We determine the pressure at which the density of AlGaIn2S6 (P-6m2) reaches 4.25 g/cm³, within 0.01 g/cm³, using PBEsol calculations in GPAW. Calculations are available only at 0, 1, 2 and 3 GPa.

At 0 GPa, the first calculation yields 4.15 g/cm³.
It is known that pressure raises the density. As the result was too low, the search moved to 1 GPa and obtained 4.20 g/cm³.
Drawing a straight line through the last two results gives about 2.0 GPa for the target. At 2 GPa, the nearest setting available, the result is 4.25 g/cm³.
This result lies within the tolerance, which ends the search after three runs.